We have 13 films with (100) faces and want one with an ionisation energy of 5.971 eV, allowing 0.200 eV. Calculations with PBEsol in VASP are made for one candidate at a time. Earlier calculations give the following values of band gap for the candidates.

```
candidate	crystal structure	film	band gap (eV)
Pb5TeSe4(100)	C2/m	12.6 Å	0.645
LiInO2(100)	I4_1/amd	8.7 Å	1.919
MgZnCdO3(100)	Imm2	8.3 Å	1.004
CsPbBr3(100)	I4/mcm	4.1 Å	1.870
TiO2(100)	Pbcn	6.8 Å	2.548
In2CuPS2(100)	I-4m2	8.0 Å	0.331
Sc5InN6(100)	C2/m	6.8 Å	0.720
AgAuTe(100)	Cmcm	6.6 Å	0.768
SiGeO4(100)	Cmmm	6.1 Å	3.193
AlGa2As3(100)	Imm2	8.1 Å	0.966
GaB2N3(100)	Imm2	8.2 Å	2.147
MgZn2Hg2Te5(100)	I-4m2	8.9 Å	1.022
LaZnSbO(100)	P4/nmm	4.2 Å	0.535
```

To choose the next candidate, we use a trend seen in earlier results for films with (100) faces: where the band gap is larger, the ionisation energy is mostly higher as well.

Our first candidate, AgAuTe(100), has an ionisation energy of 4.949 eV. We fall short of the target, so the next candidate is MgZn2Hg2Te5(100), with a larger band gap of 1.022 eV. Its result is 5.056 eV. Too low, then, and so the next candidate should have a larger band gap. We take CsPbBr3(100) (1.870 eV) and find 5.827 eV. This is the crystal we were looking for, and the search ends here after three runs.